## Which of the aluminium-doped crystals that contain oxygen reaches the wanted change in volume per atom

Which of 13 aluminium-doped crystals that contain oxygen has a change in volume per atom of -1.678 %, within 0.200 %? The change in volume per atom is calculated with PBE in Quantum ESPRESSO, one candidate at a time.

The table below gives the distance to the site's neighbours of every candidate, taken from earlier calculations.

<table>
<tr><th>candidate</th><th>crystal structure</th><th>defect</th><th>mean distance to neighbours (Å)</th></tr>
<tr><td>ZnCdO2</td><td>P3m1</td><td>Al-doped, cell of 32 atoms</td><td>1.843</td></tr>
<tr><td>Mg2GeSnO6</td><td>R3</td><td>Al-doped, cell of 40 atoms</td><td>1.956</td></tr>
<tr><td>Zn3CdO4</td><td>R3m</td><td>Al-doped, cell of 32 atoms</td><td>1.831</td></tr>
<tr><td>ZrTiO4</td><td>Pmn2_1</td><td>Al-doped, cell of 24 atoms</td><td>1.874</td></tr>
<tr><td>ZrHfGe2O8</td><td>I-4</td><td>Al-doped, cell of 24 atoms</td><td>1.815</td></tr>
<tr><td>Si2GeO6</td><td>C2</td><td>Al-doped, cell of 36 atoms</td><td>1.753</td></tr>
<tr><td>Ir3WO8</td><td>Immm</td><td>Al-doped, cell of 24 atoms</td><td>1.972</td></tr>
<tr><td>Si2N2O</td><td>Cmc2_1</td><td>Al-doped, cell of 30 atoms</td><td>1.827</td></tr>
<tr><td>MgZn4CdO6</td><td>P3m1</td><td>Al-doped, cell of 36 atoms</td><td>1.822</td></tr>
<tr><td>ZnGa2O4</td><td>spinel</td><td>Al-doped, cell of 28 atoms</td><td>1.949</td></tr>
<tr><td>SiGeN2O</td><td>Cm</td><td>Al-doped, cell of 30 atoms</td><td>1.831</td></tr>
<tr><td>MgZn4O5</td><td>Cm</td><td>Al-doped, cell of 30 atoms</td><td>1.811</td></tr>
<tr><td>HfGeO4</td><td>Cmmm</td><td>Al-doped, cell of 24 atoms</td><td>1.975</td></tr>
</table>

Previous results for aluminium-doped crystals that contain oxygen suggest a link: a larger distance to the site's neighbours mostly comes with a smaller change in volume per atom. The choice of candidates follows this.

The first candidate is Al-doped MgZn4CdO6. Its change in volume per atom comes out as -0.469 %. Too high. The search moves to a larger distance to the site's neighbours and takes Al-doped ZnCdO2 (1.843 Å). Its result is -0.468 %. The result for Al-doped ZnCdO2 moved away from the target, against the rule of thumb. So the distance to the site's neighbours is not all that counts. The search goes on. Since the value is too high, Al-doped ZrTiO4 is chosen next for its larger distance to the site's neighbours, 1.874 Å. It gives -1.285 %. Since the value is too high, Al-doped Mg2GeSnO6 is chosen next for its larger distance to the site's neighbours, 1.956 Å. It gives -1.805 %. That matches the target of -1.678 %, so this is the crystal sought. The search stops here.